The question was at which pressure the change in volume per atom of PbZrO3 (cubic perovskite) reached -3.1 %, within 0.1 %. We answered it with SCAN calculations in VASP 6.6.1. We could run the calculations at 2, 4, 6 and 8 GPa and at no other settings.

We started at 2 GPa. The result was -1.1 %.
The first run had used the setting at one end of the range. Its result was too high. Only settings on one side were left. The next was 6 GPa. It gave -3.2 %.
The target was -3.1 %, and this result fell within the tolerance. The search ended.
Interpolating between the runs, exactly -3.1 % would have been reached at about 5.81 GPa.